# Lattice parameter c of ZrTiGe2 (Pmmn) as a function of pressure, and where it meets the target

Using PET-OMat-S in UPET, I looked for the pressure that brings the lattice parameter c of ZrTiGe2 (Pmmn) to 4.820 Å, to within 0.009 Å. Keep in mind that we can run it at 0, 3, 6 and 9 GPa, and at no other setting.

Starting at 3 GPa, the result was 4.882 Å.

Up to now the value is too high. It is known that pressure usually shortens the lattice parameters. Following that, the search moves on to 6 GPa, where the result is 4.822 Å. This result is close enough to 4.820 Å, so no further runs are needed. The search took two runs in total.